The target is a lattice parameter a of 4.98 Å for SiC (Pnnm), within 0.01 Å, and the variable to adjust is the pressure. Each run was a calculation with PBEsol in ABINIT 10.8.3. Because the available runs cover just 0, 4, 8, 12 and 16 GPa, the question can only be answered to the resolution of these settings.

The search began with a run at 0 GPa, giving 5.08 Å. It is known that pressure usually shortens the lattice parameters. As the result up to this point was too high, this pointed towards 8 GPa, which gave 5.02 Å. A linear estimate from the last two runs puts the target at roughly 13.3 GPa, so the next run was at 12 GPa, the closest setting available. It gives 4.99 Å. With 4.99 Å at 12 GPa, the target is met, and three runs were needed altogether.